**Determination of the biaxial strain in the (001) plane at which AlGa2In2As5 (Imm2) attains a given density**

The question to be answered is at which biaxial strain in the (001) plane the density of AlGa2In2As5 (Imm2) reaches 5.06 g/cm³, within 0.01 g/cm³. It is answered by calculations with PET-MAD-S 1.6 in UPET. Calculations can be carried out at the following settings only: 0, +1.2, +2.4 and +3.6 %.

The first run, at +2.4 %, gives 5.00 g/cm³.

The next setting is fixed by the observation that stretching a crystal usually lowers its density. As the present value is too low, the run is made at +1.2 %. It gives 5.06 g/cm³. This value is accepted, as it lies within the tolerance of the target.